# Tuning the in-plane stress of Si2PbC3 (P6_3mc) by varying the biaxial strain in the (11-20) plane

Goal: the biaxial strain in the (11-20) plane at which Si2PbC3 (P6_3mc) has an in-plane stress of -7.015 GPa, within 1.000 GPa. Calculations with PBEsol in VASP 6.6.1. The settings are limited to -3, -1.5, +1.5 and +3 %.

First run at +3 %: 10.959 GPa.

The value is too high. Since more stretching needs more tensile stress, the next setting is +1.5 %, which gives 5.771 GPa.

By a linear estimate the target lies at about -2.2 %. Next run at -1.5 %, the nearest setting: -6.324 GPa.

The target of -7.015 GPa is met within tolerance, so the search stops here.